The question is at which biaxial strain in the (001) plane the volume per atom of ZnS (zinc blende) reaches 20.04 Å³, within 0.03 Å³. This can be answered with calculations using SevenNet-0 in SevenNet. The set of settings is fixed at -1.2, 0, +1.2 and +2.4 %, and runs outside that set are not possible.

Starting at +2.4 %, the calculation gives 20.62 Å³. Here it helps to recall that stretching a crystal usually gives it more volume. The value is currently too high, so the next run uses +1.2 % and gives 20.44 Å³. Drawing a straight line through the last two points puts the target near -1.5 %. I used -1.2 %, the closest available setting, and got 20.04 Å³. That falls within the tolerance around the target, which ends the search.

To keep track, this table collects each run mentioned above in chronological order.

\begin{tabular}{lr}
\hline
strain (\%) & volume per atom (Å³) \\
\hline
2.4 & 20.62 \\
1.2 & 20.44 \\
-1.2 & 20.04 \\
\hline
\end{tabular}